## Finding the biaxial strain in the (001) plane at which CdCu2SnO4 (C2/m) reaches a given in-plane stress

In this exercise, the biaxial strain in the (001) plane is varied until the in-plane stress of CdCu2SnO4 (C2/m) equals -3.232 GPa within 0.400 GPa. The values are calculated with PBEsol using GPAW. Only the settings -2, -1, +1 and +2 % may be used for runs. Intermediate values are not accessible.

The first run, at +1 %, gives 2.217 GPa. We know from physics that more stretching needs more tensile stress. With the present value too high, the appropriate next setting is -2 %, and the calculation there gives -4.490 GPa.

Drawing a straight line through the two most recent points, we expect the target at roughly -1.4 %. The closest setting we can use is -1 %. It gives -2.274 GPa. The settings -2 % and -1 % are neighbours, and their results bracket the target of -3.232 GPa. Neither result, however, lies within the tolerance. The closer of the two is -1 %, with -2.274 GPa. A straight line between the two results reaches the target at about -1.4 %.